For a set of 8 films that contain aluminium, a candidate with an ionisation energy of 5.186 eV, within 0.080 eV, was sought. The calculations were performed with SIESTA and vdW-DF-cx, one candidate at a time. Prior to these calculations, all structures were relaxed at the r2SCAN level. Earlier calculations provide the band gap for every candidate. These values are given below.

```json
[
  {"candidate": "Al3InN4(010)", "crystal structure": "Cm", "film": "4.8 Å", "band gap (eV)": 1.116},
  {"candidate": "ScAl3N4(11-20)", "crystal structure": "P3m1", "film": "8.0 Å", "band gap (eV)": 2.543},
  {"candidate": "Sc4AlN5(010)", "crystal structure": "Immm", "film": "8.9 Å", "band gap (eV)": 0.346},
  {"candidate": "Al5AsP4(100)", "crystal structure": "Imm2", "film": "7.8 Å", "band gap (eV)": 1.396},
  {"candidate": "Al4SbAs2P(11-20)", "crystal structure": "P3m1", "film": "8.2 Å", "band gap (eV)": 1.409},
  {"candidate": "Al2GaIn2As5(11-20)", "crystal structure": "R3m", "film": "4.1 Å", "band gap (eV)": 1.831},
  {"candidate": "AlN(10-10)", "crystal structure": "wurtzite", "film": "10.8 Å", "band gap (eV)": 2.725},
  {"candidate": "Sc4AlGaN6(010)", "crystal structure": "C2/m", "film": "13.8 Å", "band gap (eV)": 0.648}
]
```

Candidates were selected with the help of earlier results for films that contain aluminium, which show that a larger band gap mostly coincides with a higher ionisation energy.

A value of 5.532 eV was obtained for the first candidate, Al5AsP4(100). As the value was too high, Al3InN4(010) was taken next because of its smaller band gap of 1.116 eV. A value of 5.186 eV was obtained. Since this result lies within the tolerance, the search was concluded with this crystal.